Which of these 11 crystals of two elements has a density of 12.2 g/cm³, within 0.3 g/cm³? We calculate the density one candidate at a time, using PBEsol in the unnamed code.

For every candidate, the mean atomic mass is known in advance. It is given below.

| candidate | mean atomic mass (u) |
|---|---|
| WSb (NiAs type) | 153 |
| SiC (R3m) | 20 |
| WSe2 (C2/m) | 114 |
| SnSe (GeS type) | 99 |
| NaI (P1) | 75 |
| BiN (NiAs type) | 111 |
| Ge7Sn (Amm2) | 78 |
| CdSe (wurtzite) | 96 |
| TiAu (CsCl type) | 122 |
| Cu3Pt (Cu3Au type) | 96 |
| Si3Ge5 (P1) | 56 |

The choice follows a trend seen in earlier results. For crystals of two elements, those with a higher mean atomic mass mostly have a higher density.

Start: Si3Ge5, with a density of 4.3 g/cm³. Too low, so we look for a higher mean atomic mass. TiAu has 122 u. It gives 12.2 g/cm³. This crystal fits the target 12.2 g/cm³. The search ends here, after two runs.